**Search for a target Fermi velocity among crystals of space group P3m1**

This entry documents a search among 14 crystals of space group P3m1 for a Fermi velocity of 3.40 ×10⁵ m/s (tolerance 0.20 ×10⁵ m/s), evaluating candidates individually with LDA in VASP. The table below lists, for each candidate, the mean nearest-neighbour distance obtained in earlier calculations.

| candidate | mean nearest-neighbour distance (Å) |
|---|---|
| HfMoPC | 2.29 |
| VWN2 | 1.88 |
| MnPbAsP | 2.38 |
| TaNbGe | 2.60 |
| BaSiCO | 2.02 |
| AlCuPt | 2.52 |
| CuSbS2 | 2.32 |
| GaCu | 2.50 |
| HfTaCN | 2.24 |
| PdTeSe | 2.58 |
| NiAuSnSb | 2.61 |
| GaAuSeS | 2.35 |
| ZrNbN2 | 2.02 |
| GaAuSe2 | 2.45 |

Among crystals of space group P3m1, a larger mean nearest-neighbour distance has mostly gone with a higher Fermi velocity in earlier results, and the search uses this as a guide.

The first calculation, for AlCuPt, yields 7.09 ×10⁵ m/s. As the result exceeds the target, the next candidate should have a smaller mean nearest-neighbour distance. HfTaCN, with 2.24 Å, yields 3.27 ×10⁵ m/s. This crystal is the one that was sought, and the search ends here.